## Finding the biaxial strain in its plane that gives W3Se2S4 (single layer) the wanted band gap

At which biaxial strain in its plane does the band gap of W3Se2S4 (single layer) reach 1.241 eV, within 0.040 eV? To answer this, we ran r2SCAN calculations in GPAW. Runs exist for -1.2, 0, +1.2 and +2.4 % and for no other settings.

A first calculation at +1.2 % comes out at 1.533 eV.

That is too high, and one run doesn't show which way to go, so a second run follows at +2.4 %. It gives 1.252 eV.

This lands within the tolerance around the target of 1.241 eV, so no further runs are needed.